# Matching a target density within a set of crystals that contain bismuth

We have 12 crystals that contain bismuth. We want one whose density is 6.3 g/cm³, give or take 0.1 g/cm³. The density comes from PBE+D3(BJ) calculations in VASP 6.6.1, one crystal after another. Each candidate has a known mean atomic mass, as follows:

```
candidate            mean atomic mass (u)
Bi2TeSe2 (R-3m)                       141
Bi4Te3Se3 (Cm)                        146
Bi3Sb4AsTe6Se6 (Pm)                   121
Bi2Te2Se (R-3m)                       150
ScTa2BiSe8 (P2)                       104
In2Au3SnBi3 (P3m1)                    174
Bi2TeI (R-3m)                         168
Bi4Se3 (C2/m)                         153
GeSnBi3SbTe8 (Cm)                     140
Bi2Sb2TeSe3S2 (Pm)                    109
Bi2Sb2Se5S (Pm)                       109
Bi3As5O12 (P1)                         60
```

Among crystals that contain bismuth, earlier results link mean atomic mass and density: those with a higher mean atomic mass mostly have a higher density. This helps us pick.

1. For Bi2TeSe2, the first candidate, the density is 7.8 g/cm³.
2. This is too high. So the next crystal should have a lower mean atomic mass. We take ScTa2BiSe8, with mean atomic mass 104 u. It gives 7.1 g/cm³.
3. A straight line through the last two results puts the target at a mean atomic mass of about 62 u. Of the remaining candidates, Bi3As5O12 comes nearest (60 u). It gives 6.0 g/cm³.

Result: no match. By the search rule and the data so far, the mean atomic mass should lie between 60 u and 104 u. The remaining candidates all fall outside this range. Closest result: Bi3As5O12, with 6.0 g/cm³.